Among 11 crystals that contain arsenic, we calculate the minimum direct gap of one candidate at a time with LDA in FLEUR, looking for one within 0.06 eV of 1.22 eV. For the geometry, an earlier relaxation with PBEsol was used.

The mean atomic mass of every candidate is already known:

```
candidate	mean atomic mass (u)
Al3As2P (P3m1)	44
BaLiAs (P-6m2)	73
Mg4As2Se (P-6m2)	47
Mg2AsI (P3m1)	63
NaLaMg4As4 (P2/m)	56
Al4As3P (Pmm2)	45
GaAs (zinc blende)	72
AlGaAsP (Pmm2)	51
BaGa2As2 (P2_1/c)	85
AlGa2As3 (Imm2)	65
LiAsO3 (R-3)	26
```

Previous results give us a rule of thumb for crystals that contain arsenic. When their mean atomic mass is higher, their minimum direct gap is mostly smaller, and this guides the choice.

Our first calculation, for AlGa2As3, gives 0.66 eV. The value lies below the target. A crystal with a lower mean atomic mass should help, so NaLaMg4As4 (56 u) is next, giving 0.85 eV. Drawing a straight line through the last two points suggests a mean atomic mass of roughly 38 u. The nearest remaining candidate is Al3As2P (44 u), which gives 2.01 eV. A linear estimate from the last two results points to a mean atomic mass near 52 u. Of those still untested, AlGaAsP is closest at 51 u, and it comes out at 1.28 eV. This is the crystal we were looking for.